**A survey of crystals that contain iron for a chosen longitudinal speed of sound**

The task is to find, among 8 crystals that contain iron, a crystal with a longitudinal speed of sound of 7.90 km/s, give or take 0.08 km/s. Calculations with PET-OMat-S, carried out in UPET 0.3.1, are made for one candidate after another.

For each candidate, the mean atomic mass is known in advance, as shown in the following table.

| candidate | mean atomic mass (u) |
|---|---|
| MnFe6Pt (P4/mmm) | 73 |
| Sc4Fe3CoRh4 (P2/m) | 68 |
| FeCo2NiB4 (Pm) | 34 |
| Mn6FeCu (Pm-3) | 56 |
| Al2FeRh (Heusler) | 53 |
| FeNiPt (P3m1) | 103 |
| Ta4FeS8 (F-43m) | 80 |
| MnFeCo2Ni2Pt2 (P4/mmm) | 92 |

Since earlier results for crystals that contain iron show that a higher mean atomic mass mostly goes with a lower longitudinal speed of sound, the mean atomic mass of each candidate serves as a guide in choosing which one to try.

The first candidate is Ta4FeS8, and its longitudinal speed of sound comes out as 4.07 km/s.

Since the value lies below the target, we turn to a crystal with a lower mean atomic mass, namely Al2FeRh with 53 u, and obtain 6.82 km/s.

Drawing a straight line through the two latest results, we expect the target near a mean atomic mass of 42 u. The closest remaining candidate is FeCo2NiB4 (34 u), which yields 7.87 km/s.

After three runs, FeCo2NiB4 gives 7.87 km/s and so satisfies the target of 7.90 km/s.